Finding a crystal with a set Young's modulus among crystals of space group Amm2

Among 11 crystals of space group Amm2, we looked for a Young's modulus of 68 GPa to within 9 GPa, calculating one candidate at a time with SevenNet-l3i5 in SevenNet 0.13.0. The table below lists the volume per atom of each candidate, taken from earlier calculations.

| candidate | volume per atom (Å³) |
|---|---|
| CaTaNb2O6 | 12.867 |
| Cu5AgSb2 | 16.094 |
| RbB3C5 | 14.823 |
| TiNbAl4 | 16.123 |
| Co2NiPt | 12.166 |
| Co7Ru | 11.397 |
| In4As3P | 28.866 |
| Rh3OsB8 | 9.251 |
| AlIn3As3P | 27.284 |
| Al4As3P | 22.721 |
| TaNbB2 | 11.475 |

The choice followed earlier results for crystals of space group Amm2, in which a larger volume per atom was mostly accompanied by a lower Young's modulus.

We started with TiNbAl4, which gave 112 GPa.

Too high. The next candidate, Al4As3P, had a larger volume per atom of 22.721 Å³ and came out at 85 GPa.

From a linear estimate through the last two results, the target lay near a volume per atom of 26.875 Å³. Of the candidates left, AlIn3As3P came closest with 27.284 Å³. It gave 71 GPa.

So this was the crystal in question, found after three runs.